The aim was to find which of 11 films with (010) faces had a net spin moment per atom of 0.6 μB, within 0.1 μB. The net spin moment per atom was calculated with PBEsol in VASP, one candidate at a time. The density of states near the Fermi level of each candidate was known from earlier calculations and is listed in the table below.

| candidate | crystal structure | film | DOS within 0.2 eV of the Fermi level (states/eV per atom) |
|---|---|---|---|
| CoNiRu(010) | Pmm2 | 12.5 Å | 1.43 |
| AlCo3B2(010) | – | 11 Å, Al at the surface | 0.66 |
| Fe3Co5Ru2(010) | – | 10 Å, Ru at the surface | 1.26 |
| FeNi3B4(010) | Amm2 | 5.7 Å | 0.50 |
| TaVO4(010) | Cmmm | 10.0 Å | 0.54 |
| FeCoNi(010) | Imm2 | 5.3 Å | 1.26 |
| Ni2Pd(010) | Immm | 8.8 Å | 1.68 |
| Nb2VWO8(010) | Cmm2 | 3.4 Å | 0.36 |
| Fe2NiCu3(010) | – | 11 Å, Fe at the surface | 0.83 |
| VGeSn(010) | Fdd2 | 9.0 Å | 0.95 |
| FeMo(010) | Cmme | 4.2 Å | 1.10 |

For films with (010) faces, earlier results showed that the net spin moment per atom was mostly larger where the density of states near the Fermi level was higher. The search made use of this. First, AlCo3B2(010) was calculated, giving 0.1 μB. A result that low called for a higher density of states near the Fermi level. The next candidate, VGeSn(010), with a density of states near the Fermi level of 0.95 states/eV per atom, gave 0.3 μB. A straight line through the last two results put the target at a density of states near the Fermi level of about 1.38 states/eV per atom. Of the remaining candidates, CoNiRu(010) (1.43 states/eV per atom) came nearest and gave 0.6 μB. The result matched the target of 0.6 μB within the tolerance, so this crystal was the one sought.